We seek the number of layers at which the minimum direct gap of ZnSnS2 (R3m) comes to 1.88 eV, within 0.03 eV. Each run is a calculation with rev-vdW-DF2 in VASP. The available runs are limited to 1, 2, 3 and 4 layers.

Starting at 4 layers, we obtain 1.24 eV. The opening run sat at one end of the range of settings. Its value is too low. This leaves only the settings on one side. The search continues with 3 layers, which yields 1.41 eV. The direction was right, but the step was too short. At 1 layer, further along, the value is 1.86 eV. With this result the target is met within the tolerance. In total the search took three runs.